The task is to find, among 11 films that contain bismuth, a crystal whose ionisation energy is 4.7 eV to within 0.1 eV. Candidates are computed one by one with PBEsol in VASP. We already have the mean nearest-neighbour distance for each candidate from previous calculations:

| candidate | crystal structure | film | mean nearest-neighbour distance (Å) |
|---|---|---|---|
| Li2NbBiO6(11-20) | R-3 | 7.8 Å | 1.9381 |
| AgBiS2(11-20) | R-3m | 4.0 Å | 2.4124 |
| ZrCoBi(110) | half-Heusler | 8.7 Å | 2.5270 |
| SrBi2O6(11-20) | P-31m | 5.6 Å | 2.0846 |
| NaBiSe2(11-20) | R3m | 7.4 Å | 2.6707 |
| BiSb(11-20) | R3m | 6.7 Å | 2.8592 |
| Tl2BiSbSe4(010) | C2/m | 8.4 Å | 2.7740 |
| K5Sr2Bi3(100) | I4/mmm | 11.5 Å | 3.4779 |
| SrHfBiSb(11-20) | R3m | 4.3 Å | 2.9334 |
| Bi2SO2(100) | I4/mmm | 7.6 Å | 2.2850 |
| Y2Ni2BiSb(11-20) | R3m | 4.5 Å | 2.5305 |

We choose with a rule drawn from earlier results for films that contain bismuth: a larger mean nearest-neighbour distance mostly means a lower ionisation energy.

The search begins with SrHfBiSb(11-20), which gives 4.2 eV. The result lies below the target. We therefore move to Tl2BiSbSe4(010), with a smaller mean nearest-neighbour distance of 2.7740 Å, and obtain 4.6 eV. That matches 4.7 eV within the tolerance, so this crystal is the one sought, found after two runs.